**Finding the share of N replaced by O at which HfTi3N4 (C2/m) reaches a target lattice parameter c**

In this protocol the share of N replaced by O is varied until the lattice parameter c of HfTi3N4 (C2/m), calculated with PET-OMAD-S in UPET 0.3.1, matches 5.281 Å within 0.002 Å. Runs are available at 0, 6.25, 12.5 and 25 % and at no other setting.

The first run, at 0 %, gives 5.267 Å. With the first run placed at the outermost setting and its result below the target, every remaining candidate lies on one side. The next step is 6.25 %, and it gives 5.273 Å. The linear estimate from the last two runs places the target at roughly 14.6 %, so the next run is made at 12.5 %, the nearest setting available. It gives 5.282 Å. That is close enough to the target, so the search stops at this point, having taken three runs.